### Finding the biaxial strain in the (0001) plane at which Al2AsP (R3m) reaches a target strain normal to the plane

At which biaxial strain in the (0001) plane does the strain normal to the plane of Al2AsP (R3m) reach 0.29 %, within 0.05 %? We answer this with r2SCAN+D3(BJ) calculations in GPAW. The choice is limited to -1, -0.5, +0.5 and +1 %. A run at a setting in between is not possible.

At +1 %, the first run gives −0.50 %.

The last run gives a value that is too low. The next setting follows from the fact that a crystal that is stretched in a plane usually gets thinner across it. It is +0.5 %, and it gives −0.25 %.

Fit a straight line to the last two points. It predicts the target at about −0.58 %. So we try −0.5 %, which gives 0.26 %.

This is close enough to 0.29 %. The search ends after three runs.